Which of 16 crystals that contain beryllium has a minimum optical phonon frequency of 150.85 cm⁻¹, within 8.00 cm⁻¹? To find out, the minimum optical phonon frequency is calculated with MACE-MPA-0 in MACE, one candidate at a time. For each candidate, the table below gives its mean atomic mass, which is known beforehand.

| candidate | mean atomic mass (u) |
|---|---|
| TaVBe2B2 (P-6m2) | 45.3 |
| ZnBePb2As4 (I-42m) | 98.6 |
| BeNiCu2 (P4/mmm) | 48.7 |
| HfBe2Co (Heusler) | 63.9 |
| BeCd3Se2S2 (P3m1) | 71.0 |
| BeHg2SeS2 (P3m1) | 92.2 |
| BeGeN2 (I-42d) | 27.4 |
| BeCdTeSe (P3m1) | 82.0 |
| BeSeO4 (I-4) | 25.3 |
| YNbBe2Si2 (P-3m1) | 42.7 |
| Be2GeSnBi4 (I-4) | 130.7 |
| ZnBe3O4 (Amm2) | 19.6 |
| Be2CdHgS4 (P3m1) | 57.4 |
| TaBe2SbAs4 (Pmm2) | 77.6 |
| BaBe2As2 (I4/mmm) | 61.0 |
| Be2GeSnAs4 (I-4) | 63.6 |

Earlier results for crystals that contain beryllium show that those with a higher mean atomic mass mostly have a lower minimum optical phonon frequency. This guides the choice of the next candidate.

1. The search starts with BeSeO4, whose minimum optical phonon frequency turns out to be 167.99 cm⁻¹.
2. That is too high, so the next candidate should have a higher mean atomic mass: BeGeN2, at 27.4 u. It gives 255.60 cm⁻¹.
3. Against the rule of thumb, BeGeN2 takes us further from the target. The mean atomic mass is evidently not the only thing that counts, and the search continues. Since the result is too high, the search turns to HfBe2Co, whose mean atomic mass is higher at 63.9 u. Its result is 131.58 cm⁻¹.
4. A straight-line estimate from the last two runs calls for a mean atomic mass of around 58.2 u. Next comes Be2CdHgS4, the nearest remaining candidate at 57.4 u, which gives 34.18 cm⁻¹.
5. Here the rule of thumb fails: Be2CdHgS4 takes the result away from the target. Clearly the mean atomic mass is not the whole story, and the search goes on. Since the result is too low, the search turns to YNbBe2Si2, whose mean atomic mass is lower at 42.7 u. Its result is 154.78 cm⁻¹.

That matches the target of 150.85 cm⁻¹ within the tolerance, so the search ends with this crystal.